Tuning of the volume per atom of TaMo5 (Cmmm) by biaxial strain in the (001) plane

Sought is the biaxial strain in the (001) plane at which TaMo5 (Cmmm) has a volume per atom of 16.305 Å³, within 0.030 Å³. Calculations with EAM in LAMMPS are used. Runs are restricted to -1, 0, +1 and +2 %, and no other settings can be used.

Starting at +1 %, the result is 16.129 Å³. It is known that stretching a crystal usually gives it more volume. With the current value too low, +2 % was therefore chosen next, and 16.323 Å³ was obtained. With this, 16.305 Å³ is matched within the tolerance after two runs, and the search is closed. An exact 16.305 Å³ would correspond to about +1.91 %, as interpolated between the runs.